Finding the biaxial strain in the (10-10) plane that gives SrGaSiH (P3m1) a chosen strain normal to the plane

For SrGaSiH (P3m1), the strain normal to the plane should reach -0.5 %, within 0.1 %. The biaxial strain in the (10-10) plane needed is found with PBEsol+D3 in SIESTA. Calculations are available only at -2.4, -1.2, +1.2 and +2.4 %.

Starting at -2.4 %, the value is 1.1 %.

The value so far is too high. Since a crystal that is stretched in a plane usually gets thinner across it, the next setting is -1.2 %, which gives 0.5 %.

The last two runs, joined by a straight line, point to about +0.8 %. At +1.2 %, the nearest available setting, the value is -0.5 %.

The result is within the tolerance, and no further run is needed.